Finding the biaxial strain in the (010) plane that gives HfTi2VO8 (P2) a chosen mean nearest-neighbour distance

The question for HfTi2VO8 (P2) is at which biaxial strain in the (010) plane its mean nearest-neighbour distance reaches 1.904 Å, within 0.001 Å. We answer it with MACE-MPA-0 calculations in MACE 0.3.16. Runs exist for -0.8, 0, +0.8 and +1.6 % and for no other settings, so the question has to be answered on this grid.

We start at 0 % and obtain 1.898 Å.

Our current result is too low. We know from physics that stretching a crystal usually moves its atoms apart. This points to +0.8 % as the next setting, and the calculation gives 1.904 Å.

With this value inside the tolerance, the search is complete after two runs.